We sought which of 9 crystals that contain lithium has an effective hole mass of 0.229 mₑ, within 0.030 mₑ, calculating the effective hole mass one candidate at a time with rSCAN in GPAW.

The minimum direct gap of each candidate is known from earlier calculations and is listed in the following table.

```
candidate     structure  minimum direct gap (eV)
Li2GeS3          Cmc2_1                     2.97
LiBeSb           P4/nmm                     0.95
NaLiS      half-Heusler                     3.67
LiGaS2            I-42d                     3.54
Li3P              Fm-3m                     3.84
CsLiSe           P4/nmm                     2.82
Li3Sb             Fm-3m                     2.86
LiCl          rock salt                     7.23
Li3As             Fm-3m                     2.91
```

Among crystals that contain lithium, a larger minimum direct gap has mostly gone with a larger effective hole mass in earlier results, and the choice of candidates is guided by this.

A first calculation for Li2GeS3 gives 0.718 mₑ.

The value lies above the target, and the next candidate, LiBeSb, has a smaller minimum direct gap of 0.95 eV. It yields 0.237 mₑ.

As this value agrees with 0.229 mₑ within the tolerance, this is the crystal sought, and the search ends here.